### Biaxial strain in the (10-10) plane required for a target volume per atom in Ga2O3 (R-3c)

A target volume per atom of 9.59 Å³, with a tolerance of 0.02 Å³, is set for Ga2O3 (R-3c). The required biaxial strain in the (10-10) plane is located by calculations with PBEsol in VASP. Runs are restricted to -3.6, -2.4, -1.2 and 0 %.

The search is started at 0 %, where 9.73 Å³ is obtained. The value obtained so far is too high. Since stretching a crystal usually gives it more volume, -1.2 % was run next, and 9.60 Å³ was obtained. The target of 9.59 Å³ is thereby met within the tolerance. No further runs are needed.